The effective electron mass of 9 crystals that contain sulfur is calculated one by one with rev-vdW-DF2 in Quantum ESPRESSO until one comes to 0.544 mₑ within 0.020 mₑ. Earlier calculations provide the band gap for all candidates, as shown here.

```
candidate    structure  band gap (eV)
WMo3S8           P-6m2          0.836
ZrS2            P6_3mc          0.878
ZrSeS             C2/m          0.490
Hg4Se3S            P-1          0.790
MgIn2S4         P6_3mc          0.476
Ge8TeSe4S3          Pm          0.723
SiSbTe2S            P1          0.550
W4Se7S            P3m1          0.832
Si2Sb2Te3S3         P1          0.647
```

Among crystals that contain sulfur, a larger band gap has mostly gone with a larger effective electron mass in earlier results. The choice of the next candidate relies on this, within crystals that contain sulfur only. Starting with Hg4Se3S, the calculated effective electron mass is 0.281 mₑ. Below target, so a larger band gap is needed. ZrS2, at 0.878 eV, gives 0.657 mₑ. The last two results, joined by a straight line, point to a band gap of about 0.852 eV. Of the remaining crystals, WMo3S8 (0.836 eV) is nearest, with 0.620 mₑ. Too high: the search moves to a smaller band gap, choosing W4Se7S (0.832 eV). The result is 0.553 mₑ. This matches the target of 0.544 mₑ within the tolerance, so the crystal is the one looked for.